We seek the strain along [111] under uniaxial stress at which BaZrO3 (cubic perovskite) attains a density of 6.26 g/cm³, within 0.01 g/cm³, using PBEsol calculations in VASP. Calculations are, however, available only at -2, -1, 0, +1 and +2 %, so the answer must be drawn from these settings alone.

Starting at 0 %, one obtains 6.24 g/cm³. -1 % is the setting taken next. The reasoning is straightforward: the value is at present too low, and stretching a crystal usually lowers its density. At -1 % the calculation gives 6.27 g/cm³. As this is within the tolerance of the target, the search is complete, having required two runs in all. The runs, interpolated, suggest that 6.26 g/cm³ itself corresponds to approximately -0.67 %.